Which strain along [0001] under uniaxial stress yields a density of 8.697 g/cm³ (within 0.006 g/cm³) for ZrHfPb2O6 (R3m)? We answer with PBE calculations in VASP. The set of possible settings consists of -0.8, 0, +0.8 and +1.6 % and nothing in between.

We start at 0 % and obtain 8.735 g/cm³. We know that stretching a crystal usually lowers its density. With the current value too high, this points to +0.8 %, which yields 8.697 g/cm³. With this run the target 8.697 g/cm³ is met within the tolerance. The search is complete after two runs.